Matching a target formation energy within a set of crystals that contain gallium

We want to find which of 15 crystals that contain gallium has a formation energy of -1.478 eV/atom, within 0.070 eV/atom. We calculate the formation energy for one candidate at a time with PBE in VASP 6.6.1. From earlier calculations, I already know the volume per atom of every candidate:

| candidate | structure | volume per atom (Å³) |
|---|---|---|
| Zr2Ga8Co | P4/mmm | 16.8 |
| YMn4Ga8 | I4/mmm | 15.5 |
| TbGa3Co2 | Cmcm | 15.9 |
| La10MnGa3 | P6_3/mmc | 30.9 |
| GaIn2N3 | Cm | 14.6 |
| SmGa2Ni3 | P-62m | 15.4 |
| GaSn2N | P6_3/mmc | 19.7 |
| V2GaPd2Rh | P-3m1 | 14.6 |
| GaPb | CsCl type | 26.0 |
| Ca2Ga3Co | Fmmm | 20.9 |
| LuAlGaInO6 | Cm | 11.9 |
| GaIn5As6 | Pm | 28.6 |
| AlGaAu2O4 | P-3m1 | 12.0 |
| AlGaCu2O4 | P-6m2 | 10.8 |
| AlGa2AsP2 | P3m1 | 21.8 |

Earlier results for crystals that contain gallium show that those with a larger volume per atom mostly have a higher formation energy. I use this to guide the choice.

We begin the search with AlGaCu2O4. Its formation energy comes out as -1.689 eV/atom.

To raise the result, we look for a crystal with a larger volume per atom. AlGaAu2O4, at 12.0 Å³, gives -1.517 eV/atom.

The search stops here, after two runs, because this crystal meets the target closely enough.